Which of 9 crystals with the wurtzite structure has a band gap of 1.354 eV, within 0.060 eV? The band gap is computed one candidate at a time with r2SCAN in the unnamed plane-wave code. Geometries come from an earlier relaxation with PBEsol. For all candidates the mean atomic mass is known already:

```
candidate  mean atomic mass (u)
BN                        12.41
BeTe                      68.31
SiC                       20.05
CdSe                      95.69
AlP                       28.98
GaN                       41.87
CdTe                     120.00
BP                        20.89
ZnTe                      96.49
```

Among crystals with the wurtzite structure, those with a higher mean atomic mass have mostly had a smaller band gap in earlier results. That guides which candidate to try. I started with BeTe. Its band gap comes out as 2.522 eV. Above the target. A higher mean atomic mass is tried with ZnTe (96.49 u), which gives 1.954 eV. Too high. A higher mean atomic mass should help, so CdTe (120.00 u) comes next and yields 1.319 eV. It matches 1.354 eV, which ends the search after three runs.